The question was which of 11 crystals that contain tungsten had a maximum zone-centre phonon frequency without LO shift of 793 cm⁻¹, within 20 cm⁻¹. We calculated the maximum zone-centre phonon frequency without LO shift one candidate at a time, with PET-MAD-S 1.6 in UPET 0.3.1.

Earlier calculations gave the volume per atom of each candidate. The table lists them.

| candidate | structure | volume per atom (Å³) |
|---|---|---|
| ReWMo2O12 | Imm2 | 13.9 |
| HfWSi4 | C2/m | 14.7 |
| Hf3W2C5 | I-4m2 | 14.5 |
| KWN2F | P4/mmm | 13.2 |
| IrW | P4/mmm | 15.0 |
| CsW2N6 | Fd-3m | 17.7 |
| CrWO6 | P4/mmm | 12.7 |
| WSiGe | Cmcm | 14.2 |
| Cu2WSnO6 | R-3 | 10.9 |
| K2ZrWSe6 | P4/mmm | 26.9 |
| TaW7 | P-4m2 | 16.4 |

Earlier results for crystals that contain tungsten showed a pattern. Those with a larger volume per atom mostly had a lower maximum zone-centre phonon frequency without LO shift. This guided the choice. The first candidate was ReWMo2O12. Its maximum zone-centre phonon frequency without LO shift came out as 980 cm⁻¹. Too high. The next candidate needed a larger volume per atom. CsW2N6 had 17.7 Å³ and gave 804 cm⁻¹. This was the one. It met the target of 793 cm⁻¹, and the search ended after two runs.